Among 10 crystals of space group I4/m, the search is for one with a volume per atom of 14.026 Å³ within 0.300 Å³, using SevenNet-0 calculations in SevenNet, one candidate at a time. The following table gives the mean atomic mass of each candidate, which is already known.

| candidate | mean atomic mass (u) |
|---|---|
| Sr2TiSnO6 | 44 |
| Sr2HfTiO6 | 50 |
| HfTiCd2O6 | 55 |
| Sr2HfPbO6 | 66 |
| Zr4HfSe10 | 89 |
| Zr4HfO10 | 47 |
| La2ScAlO6 | 45 |
| Ca2TaSbO6 | 48 |
| TaSn2SbO6 | 64 |
| Zr4HfS10 | 58 |

In earlier results for crystals of space group I4/m, the volume per atom is mostly larger where the mean atomic mass is higher. This is used to choose the next candidate. For Sr2HfPbO6, the first candidate, the volume per atom comes out as 14.593 Å³. This is too high, so a crystal with a lower mean atomic mass is next: Zr4HfS10, with 58 u. It gives 20.456 Å³. Moving away from the target, the result for Zr4HfS10 goes against the rule of thumb, and the mean atomic mass is evidently not all that counts. The search goes on. Since the result is above the target, the next candidate has a lower mean atomic mass. The choice is La2ScAlO6 (45 u), which gives 12.248 Å³. The last two results, joined by a straight line, point to a mean atomic mass near 48 u. Next is Ca2TaSbO6, whose mean atomic mass of 48 u is closest, and it gives 14.014 Å³. Here the search stops, since this crystal meets the target within the tolerance.